For ZrTi2VC4 (C2/m), the biaxial strain in the (001) plane giving a mean nearest-neighbour distance of 2.115 Å within 0.004 Å is searched for, using r2SCAN as implemented in VASP. The settings considered here are restricted to -3.6, -2.4, -1.2 and 0 %.

At 0 %, a value of 2.149 Å is obtained. It is known that stretching a crystal usually moves its atoms apart. With the current value too high, the calculation was therefore repeated at -2.4 %, which yielded 2.125 Å. A linear estimate from the last two runs places the target near -3.4 %. The closest setting available is -3.6 %, and it yields 2.103 Å. The results for -3.6 % and -2.4 % lie on either side of 2.115 Å, and no other settings are available between them. Since both miss the tolerance, the search is concluded without success. The closer result, 2.125 Å, belongs to -2.4 %, and a linear estimate places the target near -2.9 %.